The search covers 10 crystals of space group R32 that contain oxygen and stops at one whose Debye temperature is 200.8 K, within 10.0 K. Calculations use SevenNet-l3i5 in SevenNet, one candidate per run. The mean atomic mass of each candidate is already known and is listed below.

| candidate | mean atomic mass (u) |
|---|---|
| CdPbO3 | 73.5 |
| MgSnO3 | 38.2 |
| ZnSnO3 | 46.4 |
| Al2PbB2O7 | 32.9 |
| HgPbO3 | 91.2 |
| La3AlO6 | 54.0 |
| YAlO3 | 32.8 |
| RbZn2BO3F2 | 34.8 |
| Sc3AlO6 | 25.8 |
| KBe2BCl2O3 | 20.8 |

Among crystals of space group R32 that contain oxygen, a higher mean atomic mass mostly goes with a lower Debye temperature, according to earlier results. This guides the choice of candidates.

1. The search starts with KBe2BCl2O3, which gives 493.6 K.
2. Too high. The next candidate, La3AlO6, has a higher mean atomic mass of 54.0 u and gives 363.7 K.
3. Since the value is above the target, a crystal with a higher mean atomic mass is chosen next. This is CdPbO3, at 73.5 u, and it gives 286.4 K.
4. With the value too high, HgPbO3 follows, with a higher mean atomic mass of 91.2 u. It yields 198.2 K.

The value meets the target 200.8 K within the tolerance, so this crystal is the result of the search.